The task is to find, among 14 films that contain gallium, one whose work function is 4.836 eV to within 0.040 eV. Each candidate is calculated in turn with PBEsol in VASP 6.6.1. For each candidate, the mean nearest-neighbour distance is available from earlier calculations, as listed here.

```
candidate	crystal structure	film	mean nearest-neighbour distance (Å)
Ga2Fe5B3(001)	–	7 Å, Ga at the surface	2.0267
Li3AlGa2O6(100)	C2/m	4.2 Å	1.8985
Ti2GaCo3(110)	–	12 Å, Ga at the surface	2.4259
TiGaSb(100)	Fdd2	5.3 Å	2.5967
SrGaCu2(11-20)	R-3m	8.5 Å	2.5690
ScNbGa2(110)	–	8 Å, Nb at the surface	2.8064
GaIn2(001)	I4/mmm	18.9 Å	3.0647
Ga5Sb4As(100)	I-4	4.8 Å	2.6536
Lu2MgGa(110)	Heusler	10.0 Å	3.0124
Zr3Ga2(100)	P4/mbm	3.6 Å	2.7702
Li5Al9Ga6(111)	–	12 Å, Ga at the surface	2.8074
Ta2GaC(10-10)	–	8 Å, Ga at the surface	2.2757
LiGaPd2(110)	Heusler	6.3 Å	2.5164
AlGaNi2(110)	Heusler	8.1 Å	2.4316
```

We can be guided by a trend seen before in films that contain gallium: those with a larger mean nearest-neighbour distance mostly have a smaller work function. A calculation for Lu2MgGa(110) comes first and yields 3.937 eV. Too low. We therefore choose Ti2GaCo3(110), whose mean nearest-neighbour distance is smaller (2.4259 Å), and find 4.866 eV. This is the crystal we were looking for, so the search ends after two runs.